The question was at which thickness of a film with (110) faces the ionisation energy of BeSnAs2 (I-42d) would reach 4.77 eV, within 0.01 eV, and we answered it with RPBE calculations in GPAW. Before any of this, the crystal structures had been relaxed with r2SCAN. Only the settings 4, 7.9, 11.9 and 15.8 Å are admissible for the calculations.

To begin with we ran at 11.9 Å, and the result was 4.68 eV. The value so far was too low. One point could not tell us the direction, so a second run at 15.8 Å was needed, and it gave 4.66 eV. We had gone in the wrong direction, so we turned around and ran at 7.9 Å, which gave 4.76 eV. With 4.76 eV at 7.9 Å, the target was met. That took three runs in total.

For reference, this is every run we made, listed in the order we made them.

```json
[
  {"thickness (Å)": 11.9, "ionisation energy (eV)": 4.68},
  {"thickness (Å)": 15.8, "ionisation energy (eV)": 4.66},
  {"thickness (Å)": 7.9, "ionisation energy (eV)": 4.76}
]
```